## Finding a target bulk modulus among crystals that contain silver

It is to be determined which of 15 crystals that contain silver reaches a bulk modulus of 75.93 GPa, with a tolerance of 3.00 GPa. The calculations are run one candidate at a time in UPET 0.3.1, with PET-MAD-S 1.6. For reference, formation energy is listed below for all candidates, taken from calculations made earlier.

| candidate | formation energy (eV/atom) |
|---|---|
| Ti4Cu3Ag (Amm2) | -0.108 |
| KSc2AgSe4 (P2/m) | -1.534 |
| Mg2CdAg3 (P-3m1) | -0.171 |
| Mg4AgAu3 (Im-3m) | -0.518 |
| YMgAg (P6_3/mmc) | -0.207 |
| SrAgSeCl (P4/nmm) | -1.655 |
| La3AgAu3Sn4 (Cm) | -0.756 |
| Cu4AgSn (F-43m) | 0.038 |
| TiAgRu2 (P4/mmm) | -0.048 |
| AlCd2AgSe4 (I-42m) | -0.757 |
| Li4CuAgP2 (R3m) | -0.519 |
| AgIrTe4 (P2_1/c) | -0.181 |
| Ca3Ag3As2P (P-62m) | -0.889 |
| ZrAlAg (Imma) | -0.339 |
| CuAgHgGeS4 (I-4) | -0.356 |

Previous calculations on crystals that contain silver mostly show a higher bulk modulus for those with a higher formation energy. The search was guided accordingly.

First, ZrAlAg is tried, giving 109.56 GPa. The result is above the target. Ca3Ag3As2P, whose formation energy is lower (-0.889 eV/atom), is calculated next, and 64.21 GPa is obtained. Following a straight line through the last two results, a formation energy of about -0.747 eV/atom should fit. La3AgAu3Sn4, with -0.756 eV/atom, is the nearest remaining and gives 67.78 GPa. The linear estimate from the last two results is a formation energy of about -0.452 eV/atom. The remaining candidate nearest to that is Mg4AgAu3, at -0.518 eV/atom, and it gave 77.53 GPa. Since the result lies within the tolerance of the target, the search among the crystals is ended here, after four runs.